## Adjusting pressure in MgSc2O4 (R3m) until the mean nearest-neighbour distance matches the target

I want to find the pressure at which the mean nearest-neighbour distance of MgSc2O4 (R3m) reaches 1.994 Å, within 0.002 Å, using PBEsol calculations in VASP. For this, I am restricted to runs at 0, 2.5, 5 and 10 GPa.

I started at 0 GPa and got 2.015 Å.

So far the result is too high. I know that pressure usually brings the atoms closer together, so the next setting to try was 5 GPa. It gave 1.993 Å.

Good enough: the result is within tolerance, and I made two runs in total.

For exactly 1.994 Å, interpolation between runs gives a setting of about 4.77 GPa.